The target is a density of 6.50 g/cm³ for TiPdSi2 (P4/mmm), with a tolerance of 0.01 g/cm³. The biaxial strain in the (001) plane is varied, and each setting is calculated with LDA in VASP. Only the values -1, 0, +1 and +2 % can be sampled in the calculations.

The starting point is +1 %. It gives 6.38 g/cm³.

The value is too low at this point. We moved to -1 %, since stretching a crystal usually lowers its density. The new value is 6.49 g/cm³. The value is within the tolerance. No further runs are needed. The search took two runs.